### Setting the biaxial strain in the (001) plane for a given mean nearest-neighbour distance of Ti2Pd (I4/mmm)

The question is at which biaxial strain in the (001) plane the mean nearest-neighbour distance of Ti2Pd (I4/mmm) reaches 2.7064 Å, within 0.0006 Å. It is answered by PBEsol calculations in the unnamed plane-wave code. Runs may be carried out at -1.5, -0.75, 0, +0.75 and +1.5 %, and at no other settings.

The first run is made at +0.75 %, and 2.7152 Å is obtained. Because stretching a crystal usually moves its atoms apart, a value that is too high indicates on which side the next setting should lie. The setting 0 % was taken and yielded 2.7109 Å. From a straight line through the last two results, the target is expected near -0.78 %. The run is made at -0.75 % and gives 2.7078 Å. The value moved toward the target without reaching it. Going further, to -1.5 %, gives 2.7064 Å. The result lies close enough to the target, and no further runs are needed. In total, four runs were made.